At which strain along [001] under uniaxial stress does the uniaxial stress of AlGa3O6 (Cm) come to 4.607 GPa, within 0.500 GPa? I settle this with PBEsol calculations in VASP 6.6.1. The set of settings I can compute is fixed to -2, -1, +1 and +2 %, and no other setting can be checked.

At +1 %, the first calculation yields 2.296 GPa.

The result so far is too low. Since more stretching needs more tensile stress, I move to +2 %, which gives 4.515 GPa.

The result lies within the tolerance. I end the search after two runs.